To identify a crystal with a density of 5.028 g/cm³ (tolerance 0.100 g/cm³) among 12 crystals that contain boron, candidates were calculated sequentially with r2SCAN+D4 in VASP 6.6.1. For all candidates the mean atomic mass is available in advance:

```
candidate    structure  mean atomic mass (u)
B2SbP              R3m                    44
GaB2PN2           P3m1                    25
InB3N4           P-43m                    25
B6P               R-3m                    14
B2SbP            P-4m2                    44
GaBAs2           P-4m2                    58
GaBP2            P-4m2                    36
GaBN2            P-4m2                    27
BP         zinc blende                    21
GaBSb2           P-4m2                    81
BSb        zinc blende                    66
GaB7N8            Imm2                    16
```

The selection uses a trend from earlier results for crystals that contain boron: where the mean atomic mass is higher, the density is mostly higher.

Starting with GaBP2, the result is 3.820 g/cm³. Too low. Moving to a higher mean atomic mass, the next run is BSb (mean atomic mass 66 u), with a result of 6.124 g/cm³. A straight line through the last two results puts the target at a mean atomic mass of about 52 u. Of the remaining candidates, GaBAs2 comes nearest (58 u), and it gives 5.382 g/cm³. Since the value is above the target, B2SbP (R3m) is chosen next for its lower mean atomic mass of 44 u. It yields 4.930 g/cm³. This is the required crystal. The search is complete after four runs.